## Search for a chosen volume per atom among crystals with the rock-salt structure

Which of 8 crystals with the rock-salt structure has a volume per atom of 13.67 Å³, within 0.50 Å³? The volume per atom is calculated for one candidate at a time, with PBE in VASP 6.6.1. The mean atomic mass is already available for each candidate. It is shown in the table.

| candidate | mean atomic mass (u) |
|---|---|
| InSi | 71.45 |
| PbS | 119.63 |
| TbN | 86.47 |
| InS | 73.44 |
| LuTe | 151.28 |
| TaAs | 127.94 |
| YO | 52.45 |
| FeSe | 67.41 |

Earlier results for crystals with the rock-salt structure suggest a rule. A higher mean atomic mass mostly comes with a larger volume per atom. Candidates were chosen with this in mind.

The search begins with LuTe, which gives 27.57 Å³. The result is too high. The next crystal, YO, has a lower mean atomic mass of 52.45 u. It yields 14.01 Å³. This crystal is therefore the one sought.